Calculations with PBE in GPAW are used to find the strain along [001] under uniaxial stress that brings the minimum direct gap of HfTiO4 (P2_1) to 2.69 eV, within 0.01 eV. Relaxation of the crystal structures had been done with r2SCAN before the present calculations. Calculations can be done at 0, +1, +2 and +3 % and at no other setting.

At 0 %, the first run gives 2.59 eV.

A value that is too low at the outermost setting leaves a single direction open. The search therefore continues with +1 % and obtains 2.62 eV.

By a linear estimate from the last two runs, the target lies at about +3.3 %. The next run is at +3 %, the nearest available setting, and gives 2.68 eV.

This agrees with 2.69 eV to within the tolerance, and the search is complete.